The question here is which of 8 crystals that contain vanadium has an effective electron mass of 0.319 mₑ, to within 0.020 mₑ. We calculate the effective electron mass for one candidate at a time with LDA in GPAW.

The band gap of each candidate is already known from earlier calculations and is listed below.

| candidate | structure | band gap (eV) |
|---|---|---|
| V2CdHgO7 | C2 | 1.97 |
| LuVO4 | I4_1/amd | 2.95 |
| VCoSi | half-Heusler | 0.51 |
| Lu2VAsO8 | I-4m2 | 3.56 |
| LaLuV2O8 | I-4m2 | 2.94 |
| LaYV2O8 | I-4m2 | 2.98 |
| Lu2VPO8 | I-4m2 | 3.23 |
| LuYV2O8 | I-4m2 | 2.95 |

In earlier work on crystals that contain vanadium, the effective electron mass has generally been larger where the band gap is larger, so we pick candidates with that in mind.

For LaLuV2O8, the first candidate, the calculated effective electron mass is 1.074 mₑ. The result is too high. Choosing a smaller band gap, we take V2CdHgO7, whose band gap is 1.97 eV, and get 1.303 mₑ. The result for V2CdHgO7 has moved away from the target, against the rule of thumb, so the band gap is clearly not all that counts. The search continues. Since the value is too high, a crystal with a smaller band gap comes next. That is VCoSi, at 0.51 eV, and it yields 0.314 mₑ. That makes this the crystal we were after, and the search is complete.